At which strain along [11-20] under uniaxial stress does the transverse strain of GaInSb2 (R3m) reach 0.265 %, within 0.050 %? We answer this with PBEsol calculations in VASP. Calculations can be done at -2, -1, +1 and +2 % only.

The search begins at -2 %, which gives 0.535 %. The last result is too high, and a crystal that is stretched in one direction usually shrinks across it. The next setting is +1 %. It yields -0.281 %.

A straight line through the last two runs reaches the target at about -1.0 %. The nearest available setting is -1 %. It gives 0.269 %. The result meets the target of 0.265 % within the tolerance. The search ends after three runs.